**Matching a wanted bulk modulus within crystals of three elements**

The task is to pick out, from 11 crystals of three elements, one with a bulk modulus of 80.36 GPa within 7.00 GPa. The candidates are calculated singly with PBEsol in Quantum ESPRESSO 7.5.

Here is the volume per atom of every candidate, as found in earlier calculations.

<table>
<tr><th>candidate</th><th>structure</th><th>volume per atom (Å³)</th></tr>
<tr><td>Mg3ZnO4</td><td>Cmmm</td><td>9.4</td></tr>
<tr><td>Al4As3P</td><td>Pmm2</td><td>22.2</td></tr>
<tr><td>CsK3Br4</td><td>Pm-3m</td><td>38.5</td></tr>
<tr><td>YSc2N3</td><td>Immm</td><td>12.2</td></tr>
<tr><td>SiSn3O8</td><td>Immm</td><td>11.1</td></tr>
<tr><td>SrMgTe2</td><td>R-3m</td><td>30.6</td></tr>
<tr><td>CaSiO3</td><td>R-3c</td><td>13.6</td></tr>
<tr><td>RbAgS</td><td>P4/nmm</td><td>24.5</td></tr>
<tr><td>Na2Be3S4</td><td>P-6m2</td><td>19.9</td></tr>
<tr><td>Na6SO5</td><td>P3</td><td>14.0</td></tr>
<tr><td>Hf3SiO8</td><td>Immm</td><td>11.1</td></tr>
</table>

For crystals of three elements, past results suggest that a lower bulk modulus usually comes with a larger volume per atom. We pick candidates with that in mind. The first candidate is Mg3ZnO4, and it gives 163.32 GPa. To bring the value down to the target, we chose a crystal with a larger volume per atom, namely Na2Be3S4 at 19.9 Å³. The result is 38.41 GPa. The straight line through the last two results reaches the target at a volume per atom of about 16.4 Å³, so Na6SO5, with 14.0 Å³, is next. It comes out at 43.07 GPa. Too low. Going to a smaller volume per atom, we tried Hf3SiO8 (11.1 Å³) and got 228.32 GPa. Drawing a straight line through the two latest results, the target should sit at a volume per atom of roughly 13.4 Å³. Among those left, CaSiO3 is nearest at 13.6 Å³. Its result is 76.96 GPa. This crystal meets the target of 80.36 GPa, which completes the search.